Goal: an electron affinity of 4.6 eV, within 0.1 eV, among 8 films with (110) faces that contain oxygen. Method PBE, program CP2K, one crystal per run. Mean nearest-neighbour distance for each candidate, from earlier calculations:

| candidate | crystal structure | film | mean nearest-neighbour distance (Å) |
|---|---|---|---|
| CaO(110) | rock salt | 3.4 Å | 2.17 |
| SiGeO4(110) | I4_1md | 8.6 Å | 1.78 |
| Ge6P2N4O3(110) | – | 9 Å, P at the surface | 1.85 |
| Ta2O5(110) | Cmmm | 11.0 Å | 1.90 |
| Ge6Sb2N4O3(110) | – | 9 Å, Sb at the surface | 1.93 |
| SnO2(110) | I-42d | 6.2 Å | 2.03 |
| MgCdO2(110) | P4/mmm | 4.6 Å | 2.18 |
| Ge2N2O(110) | – | 9 Å, N at the surface | 1.79 |

Earlier results for films with (110) faces that contain oxygen show that a larger mean nearest-neighbour distance mostly goes with a smaller electron affinity. This guides the choice of candidates here.

Began with CaO(110), which gives 1.4 eV. Below target, so smaller mean nearest-neighbour distance next: Ge6P2N4O3(110), mean nearest-neighbour distance 1.85 Å, gives 5.0 eV. From the last two results, linearly, target at mean nearest-neighbour distance ≈ 1.89 Å. Ta2O5(110) comes closest with 1.90 Å and gives 4.1 eV. Result of the search: none. The target was 4.6 eV, and the results together with the guiding rule narrowed the mean nearest-neighbour distance of the wanted crystal to the range 1.85 Å to 1.90 Å. The untried candidates all lie outside it. Of the three runs made, the one for Ge6P2N4O3(110) came nearest, with 5.0 eV.